Which of 11 crystals with the cubic perovskite structure has a mean nearest-neighbour distance of 2.2007 Å, within 0.0400 Å? We calculate the mean nearest-neighbour distance one candidate at a time with PET-MAD-S 1.6+D3(BJ) in UPET 0.3.1.

For every candidate, the mean atomic mass is known in advance. The table lists it.

```
candidate,mean atomic mass (u)
CsSnBr3,98.3
KTaO3,53.6
SrHfO3,62.8
CsPbI3,144.2
RbMgF3,33.4
CsPbBr3,116.0
CsMgF3,42.8
KMgF3,24.1
CsCaCl3,55.9
NaMgF3,20.9
SrTiO3,36.7
```

The choice follows a trend from earlier results for crystals with the cubic perovskite structure: where the mean atomic mass is higher, the mean nearest-neighbour distance is mostly larger.

1. First we calculate CsCaCl3 and obtain 2.9087 Å.
2. To bring the value down, we take NaMgF3, a crystal with a lower mean atomic mass of 20.9 u. The result is 2.0948 Å.
3. A linear estimate from the last two results suggests a mean atomic mass of roughly 25.5 u. The closest remaining candidate is KMgF3, with 24.1 u, whose calculation yielded 2.1431 Å.
4. To bring the value up, we take RbMgF3, a crystal with a higher mean atomic mass of 33.4 u. The result is 2.1861 Å.

With this result the crystal matches 2.2007 Å, and the search stops after four runs.